The task is to find a crystal with an electron affinity of 2.6 eV, within 0.1 eV. There are 10 films with (10-10) faces to choose from. We calculate them one by one with r2SCAN in VASP.

Earlier calculations give the band gap of each candidate. The table below lists them.

| candidate | crystal structure | film | band gap (eV) |
|---|---|---|---|
| AlGa5N6(10-10) | P31m | 9.5 Å | 2.420 |
| KAgBr2(10-10) | P-3m1 | 14.7 Å | 2.620 |
| AlN(10-10) | wurtzite | 13.5 Å | 3.228 |
| BP(10-10) | wurtzite | 8.3 Å | 0.908 |
| Zn2CdHg3Se3S3(10-10) | P31m | 18.5 Å | 1.026 |
| LiGaPb2O6(10-10) | P-31m | 14.0 Å | 0.527 |
| YAuO2(10-10) | P6_3/mmc | 9.2 Å | 2.898 |
| Pb6Te5Se(10-10) | P-3m1 | 7.8 Å | 0.832 |
| Mg2SnS3(10-10) | P-3m1 | 9.8 Å | 1.324 |
| MgZnSe2(10-10) | R-3m | 4.4 Å | 0.282 |

For films with (10-10) faces, earlier results link band gap and electron affinity. Where the band gap is larger, the electron affinity is mostly smaller. This helps us pick candidates.

We start with MgZnSe2(10-10). The result is 4.3 eV.

The value is above the target. Next comes AlGa5N6(10-10), whose band gap is larger at 2.420 eV. The result is 3.7 eV.

Too high. We need a larger band gap, so we take AlN(10-10) (3.228 eV). It gives 2.6 eV.

So this is the crystal we were looking for.